At which biaxial strain in the (100) plane does the mean nearest-neighbour distance of TaNbCo6 (P4/mmm) come to 2.5183 Å, within 0.0060 Å? To answer this, PBE calculations are run in VASP at several settings. No run can be made at settings other than -2.4, -1.2, 0, +1.2 and +2.4 %.

The search starts at 0 %, where the result is 2.5666 Å. A result that is too high can be corrected with a known relation, namely that stretching a crystal usually moves its atoms apart. Following it, the search continues at -1.2 %, which gives 2.5360 Å. The last two results define a straight line that reaches the target at about -1.9 %. Since the closest setting available is -2.4 %, the next run uses it and gives 2.5050 Å. Since -2.4 % and -1.2 % are neighbours among the available settings and their results bracket 2.5183 Å without either being within the tolerance, no setting satisfies the search. The best available is -2.4 %, at 2.5050 Å. Linear interpolation gives about -1.9 % for the target.